Target: a Young's modulus of 74.5 GPa, within 3.0 GPa, among 10 crystals that contain indium. Method: PBE in VASP, one candidate per run.

The formation energy of each candidate is known from earlier calculations and is listed in the table below.

```
candidate	structure	formation energy (eV/atom)
ScInSiGeO7	P1	-2.39
Al3GaIn2P6	P31m	-0.44
AlInSbP	Pm	-0.20
Sc2AlInN4	Pmmm	-1.07
GaIn2Sb3	Imm2	-0.13
In2Pt	antifluorite	-0.47
In2PN	Pmc2_1	0.02
Al2Ga3InP6	Pm	-0.45
AlGaIn2Sb4	Cm	-0.12
Al3GaIn2P6	Cm	-0.45
```

Among crystals that contain indium, a higher formation energy has mostly gone together with a lower Young's modulus in earlier results. The search uses this as a guide. The first run is for Al3GaIn2P6 (P31m) and gives 102.7 GPa. The result lies above the target, which points to a higher formation energy. The next candidate is AlInSbP, with -0.20 eV/atom, and it gives 72.6 GPa. The deviation is within the tolerance. The crystal sought has therefore been found after two runs.